In this example we had 15 crystals that contain scandium and wanted to find one with a band gap of 4.20 eV, within 0.10 eV. We calculated the band gap with PBE in the unnamed plane-wave code, one candidate at a time. The formation energy of each candidate was already known from earlier calculations. We listed these values in the table below.

```
candidate,structure,formation energy (eV/atom)
KScSn2O6,P4/mmm,-1.79
LaScTe,P4/nmm,-0.96
Sc4S3O3,R32,-2.51
Sc4GaN5,R-3m,-1.50
ScGaIn2O6,P-6m2,-2.08
Sc3GaInN5,Cm,-1.00
ScAsO4,I4_1/amd,-2.22
ScGaInN3,C2/m,-0.45
ScAuSi,P-6m2,-0.76
ScAl2BiO6,R32,-2.55
ScTaFe3Pt3,P-4m2,-0.54
ScAlGa2In2N6,Cm,-0.55
Sc4InN5,I4/mmm,-1.42
LaSc2AlO6,R3,-3.25
YSc3Cu4,Im-3m,-0.25
```

Among crystals that contain scandium, a higher formation energy had mostly gone together with a smaller band gap in earlier results. This pattern helped us decide which candidate to try.

We began with ScAuSi and obtained a band gap of 0.00 eV. Since the value was too low, the next candidate needed a lower formation energy. We took LaSc2AlO6 (−3.25 eV/atom), which gave 4.21 eV. Its result fell within the tolerance of the target, and we ended the search after two runs.